Calculations with PBEsol+DMFT in w2dynamics 1.1.5 on the bands of Quantum ESPRESSO 7.5 are carried out on 15 crystals of three elements, one at a time, to find one with a quasiparticle mass enhancement of 3.051, within 0.080. All calculations were performed on structures that had been relaxed beforehand with PBEsol. The DMFT results are for the paramagnetic state at 600 K.

Earlier calculations provide the maximum lasting d-shell moment for every candidate, as summarised in the following table.

```
candidate	max. lasting moment of a d shell (μB)
V2SiGe (Pmc2_1)	0.6
Ni2CuPt12 (I4/m)	0.4
Co2NiAg (P4/mmm)	1.5
TiVO4 (P-42_1m)	0.8
SmNiO3 (cubic perovskite)	0.4
NbVN2 (P3m1)	0.3
ZrGa5Co (P4/mmm)	0.1
SmCuO3 (cubic perovskite)	0.1
TaPdSi (Pnma)	0.0
NiPd2Sn (P4/mmm)	0.2
CoPtMo2 (I4/mmm)	0.3
NbV3C4 (Pm-3m)	0.2
Sc2AlCo (P4/mmm)	0.4
VGaCo2 (Pm-3m)	0.5
Co3NiCu4 (Pm)	1.2
```

Earlier results for crystals of three elements show that those with a larger maximum lasting d-shell moment mostly have a larger quasiparticle mass enhancement. This relation is used to guide the choice of candidates.

SmCuO3 is taken as the first candidate. The calculated quasiparticle mass enhancement is 1.295. The value lies below the target. The search therefore moves to TiVO4, whose maximum lasting d-shell moment of 0.8 μB is larger, and obtains 2.580. From the last two results, a linear estimate indicates a maximum lasting d-shell moment of approximately 1.1 μB. The next candidate is therefore Co3NiCu4 (1.2 μB), with the result 3.013. This crystal is therefore the one sought, and the search ends after three runs.